Target: mean nearest-neighbour distance of TaW (Cmmm) equal to 2.7775 Å ± 0.0006 Å, varying the strain along [100] under uniaxial stress. Method: PET-OMAD-S, run in UPET. The set of permitted settings is restricted to -3, -1.5, 0, +1.5 and +3 %.

Starting at -3 %, the result is 2.7699 Å. Present result: too low. Relevant relation: stretching a crystal usually moves its atoms apart. Next setting: 0 %. Result at 0 %: 2.7746 Å. The linear estimate based on the last two runs is +1.9 %. At +1.5 %, the nearest setting available, the result is 2.7776 Å. The tolerance is met, and no further runs are needed. The search took three runs.